## The formation energy of crystals that contain cadmium and a search for a set value

The task is to find, among 11 crystals that contain cadmium, a crystal whose formation energy is −0.5604 eV/atom within 0.0600 eV/atom. Each candidate is calculated in turn with PBEsol, using the unnamed plane-wave code.

From earlier calculations, the candidates have the following mean nearest-neighbour distances:

```
candidate       structure  mean nearest-neighbour distance (Å)
Ca2CdO3             P-3m1                                2.358
AlCd2AgTe4           Amm2                                2.690
Cd5Te2SeS2            R3m                                2.601
Cd4Se3S                Cm                                2.580
MnCd3Te4             Pmm2                                2.740
Cd4SiGeO8             I-4                                1.847
SrCdSi              P-6m2                                2.856
MgCr4CdSe8          F-43m                                2.523
Zn3CdO4                Cm                                1.990
Al2GaCd3Bi3Te3         Cm                                2.720
ZnCdSi2As4            I-4                                2.405
```

Guide for the search: in earlier results for crystals that contain cadmium, a larger mean nearest-neighbour distance mostly came with a higher formation energy.

1. First comes SrCdSi, whose formation energy is −0.3512 eV/atom.
2. The result is too high. With a smaller mean nearest-neighbour distance of 2.740 Å, MnCd3Te4 is next and gives −0.2685 eV/atom.
3. The step to MnCd3Te4 went the wrong way, contrary to the rule of thumb. The mean nearest-neighbour distance is only part of the picture. Since the value exceeds the target, a crystal with a smaller mean nearest-neighbour distance is chosen next. This is Cd5Te2SeS2, at 2.601 Å, which gives −0.4843 eV/atom.
4. Linear estimate for the mean nearest-neighbour distance: about 2.552 Å. The nearest remaining candidate, Cd4Se3S at 2.580 Å, gives −0.5826 eV/atom.

This is the crystal sought. It was found after four runs.